# Which pressure gives ZnS (zinc blende) the width of the top valence band we want?

The task is to find the pressure at which ZnS (zinc blende) has a width of the top valence band of 3.21 eV, within 0.06 eV, using PBE calculations in the unnamed plane-wave code. Here the choice is restricted: a run can be set up at -2, 0, 0.9, 2.1, 4.5, 9, 15, 22.5 and 30 GPa, but nowhere else.

The first run, at 0 GPa, gives 2.63 eV. With the value too low and no direction yet known, the next calculation goes to -2 GPa. It returns 2.50 eV. The last two points, joined by a straight line, suggest about 8.92 GPa. Taking the nearest setting, 9 GPa, the result is 3.03 eV. By a linear estimate from the last two runs, the target lies near 12.74 GPa. The run at 15 GPa, the nearest setting available, gives 3.25 eV. Close enough: the search is complete.